# Search for the biaxial strain in the (0001) plane that gives SiGe3 (P3m1) the wanted strain normal to the plane

For SiGe3 (P3m1), the biaxial strain in the (0001) plane was sought at which the calculated strain normal to the plane equals 0.241 % within 0.040 %. All runs used rSCAN in VASP. Runs are restricted to -1.5, -0.75, +0.75 and +1.5 %.

The first run, at +1.5 %, gives −0.421 %.

Given that a crystal that is stretched in a plane usually gets thinner across it, and that the value so far is too low, the next setting is −0.75 %. It gives 0.231 %. That is close enough to 0.241 %, and the search concludes after two runs.